# Finding a crystal with a specified formation energy among crystals that contain strontium

This search looks for a formation energy of -3.03 eV/atom, within 0.09 eV/atom, among 13 crystals that contain strontium. Each candidate is calculated in turn with MACE-MPA-0 in MACE 0.3.16.

For each candidate, the mean nearest-neighbour distance is known from previous calculations. These values are shown below.

```
candidate,mean nearest-neighbour distance (Å)
Sr4PdO6 (R-3c),2.269
Ba2SrTi2SnO9 (Cmmm),2.161
SrO (NiAs type),2.599
SrPd2As2 (I4/mmm),2.733
Sr3Ti2RuO9 (P4/mmm),2.130
SrZrAl2O6 (P4/mmm),1.996
Sr2TiIrS6 (I4/m),2.533
SrEuGa8 (C2/m),2.735
SrTe (rock salt),3.358
SrZrTi2O6 (P4/mmm),2.087
Sr2PtS2O2 (Imm2),2.285
SrZrAl2O6 (P-3m1),1.934
SrCaTi2O6 (I-42m),2.085
```

Among crystals that contain strontium, those with a larger mean nearest-neighbour distance mostly have a higher formation energy, according to earlier results. The search uses this trend. We start with SrEuGa8, which gives -0.44 eV/atom. This exceeds the target. The next candidate has a smaller mean nearest-neighbour distance. We choose SrZrAl2O6 (P-3m1), with 1.934 Å, which yields -3.05 eV/atom. With this result inside the tolerance, the search identifies this crystal and stops.